To find the share of S replaced by Se at which the mean nearest-neighbour distance of CdS (rock salt) comes to 2.8068 Å, give or take 0.0060 Å, I did a series of MACE-MPA-0 runs in MACE. I have 0, 25, 50, 75 and 100 % to choose from when setting up runs, and nothing in between.

I started at 75 %, which gives 2.8438 Å. Too high so far. With only one point the direction is unclear, so the second run is at 25 %, giving 2.7841 Å.

By a straight line through the two latest results the target lies at about 44 %. At 50 %, the closest available, I get 2.8108 Å. The target of 2.8068 Å is met within the tolerance, and the search stops.

For reference, I have collected all of these runs below in the order I ran them.

\begin{tabular}{lr}
\hline
share replaced (\%) & mean nearest-neighbour distance (Å) \\
\hline
75 & 2.8438 \\
25 & 2.7841 \\
50 & 2.8108 \\
\hline
\end{tabular}